Finding the strain along [110] under uniaxial stress that gives Ba2TiSnO6 (P4/mmm) a chosen minimum direct gap

We seek the strain along [110] under uniaxial stress at which Ba2TiSnO6 (P4/mmm) has a minimum direct gap of 2.354 eV, to within 0.020 eV. The answer comes from r2SCAN calculations run in GPAW. Calculations are available only at 0, +1.5, +3 and +4.5 %.

The search begins at 0 %, which yields 2.483 eV.

The opening run, at an outermost setting, returned a value above the target. All remaining candidates lie on one side of it. The search continues with +1.5 %, which gives 2.401 eV.

A straight line through the last two runs reaches the target at about +2.4 %. The nearest available setting is +3 %, which gives 2.313 eV.

The search ends without a setting inside the tolerance. The target of 2.354 eV falls between the results for the adjacent settings +1.5 % and +3 %. The better of these is +3 %, which gives 2.313 eV. Interpolating linearly between them gives roughly +2.3 %.